We want a crystal among 11 crystals of space group P6_3/mmc whose volume per atom is 19.7 Å³ to within 0.7 Å³. Each candidate is calculated separately with r2SCAN+rVV10 in VASP 6.6.1. The mean atomic mass of each candidate is already known:

| candidate | mean atomic mass (u) |
|---|---|
| NbTe2 | 116.04 |
| PbS | 119.63 |
| GaTe | 98.66 |
| VTe2 | 102.05 |
| Si | 28.09 |
| Ti3GeC2 | 40.04 |
| Na3Sb | 47.68 |
| TiS2 | 37.33 |
| Hf2AlN | 99.49 |
| BAs | 42.87 |
| Cr2AlC | 35.75 |

Earlier calculations on crystals of space group P6_3/mmc show mean atomic masses and volumes per atom rising mostly together: a higher mean atomic mass tends to come with a larger volume per atom. The search relies on this. The search starts with Cr2AlC, which yields 10.8 Å³. The value is too low. Moving to a higher mean atomic mass, we take GaTe, whose mean atomic mass is 98.66 u, and obtain 30.4 Å³. To bring the value down, the next choice has a lower mean atomic mass: Na3Sb, with 47.68 u, giving 28.6 Å³. Since the value exceeds the target, we pick TiS2, with a lower mean atomic mass of 37.33 u. Its result is 19.6 Å³. TiS2 meets the target with 19.6 Å³, after four runs.